Here the task is to find the pressure that brings the lattice parameter a of La (P6_3/mmc) to 3.72 Å, with a tolerance of 0.01 Å. The runs are done with MACE-MPA-0 in MACE. The runs I have available cover 0, 0.5, 1 and 1.5 GPa and nothing in between.

My first calculation is at 1.5 GPa. It gives 3.68 Å. The current result is too low. I use the fact that pressure usually shortens the lattice parameters, so 0.5 GPa is the natural next step. It gives 3.72 Å. This is near enough to 3.72 Å, and the search is finished.